**A target heat capacity at 300 K among crystals that contain lead**

A heat capacity at 300 K of 20.47 J/(K·mol of atoms), to within 0.20 J/(K·mol of atoms), is wanted from among 11 crystals that contain lead. The heat capacity at 300 K is worked out in UPET with PET-OMAD-S, one crystal at a time. Each candidate has a known mean nearest-neighbour distance from earlier calculations. They are as follows.

```
candidate           mean nearest-neighbour distance (Å)
PbS (rock salt)                                    2.95
BaMo2PbO8 (I-4)                                    1.92
WMoPb2O8 (I-4)                                     1.92
Ni3Pb (Cu3Au type)                                 2.65
SrPb3Te4 (Pm-3m)                                   3.25
Sc3PbB (Pm-3m)                                     2.51
Mg3PbS4 (Pm-3m)                                    2.71
Ca3PbSe4 (Pm-3m)                                   2.97
Li2MgPb (Heusler)                                  2.92
PbTiO3 (P4mm)                                      2.00
PbClF (P4/nmm)                                     2.70
```

Earlier results for crystals that contain lead show that those with a larger mean nearest-neighbour distance mostly have a higher heat capacity at 300 K. This guides the choice here, though the rule is drawn from crystals that contain lead only.

1. First candidate: Sc3PbB. It gives 22.22 J/(K·mol of atoms).
2. Above the target, so the search moves to a smaller mean nearest-neighbour distance. PbTiO3, with 2.00 Å, gives 20.55 J/(K·mol of atoms).

Having found the crystal that meets the target, the search stops after two runs.